### Share of Te replaced by Se and the formation energy of PtMo3Te8 (Pmm2): locating a target value

We want the formation energy of PtMo3Te8 (Pmm2) to be -0.087 eV/atom, within 0.010 eV/atom. The question is which share of Te replaced by Se gives this. Calculations with rVV10 in VASP 6.6.1 answer it. The allowed settings are 0, 37.5, 50, 75 and 100 %. We cannot run a calculation at any other setting.

The first setting is 100 %. The value there is -0.363 eV/atom. Step 2. The value from the first run is too low. That run used an end setting, so all remaining settings lie on one side of it. We take 50 % next. The result is -0.225 eV/atom. Right direction, not far enough. Next is 37.5 %, which gives -0.190 eV/atom. By a linear estimate, the target is reached at about 1 %. We take 0 %, the nearest setting. The run gives -0.092 eV/atom. That is within the tolerance, and no further run is needed.

All runs so far are collected in the following table, in order.

| share replaced (%) | formation energy (eV/atom) |
|---|---|
| 100 | -0.363 |
| 50 | -0.225 |
| 37.5 | -0.190 |
| 0 | -0.092 |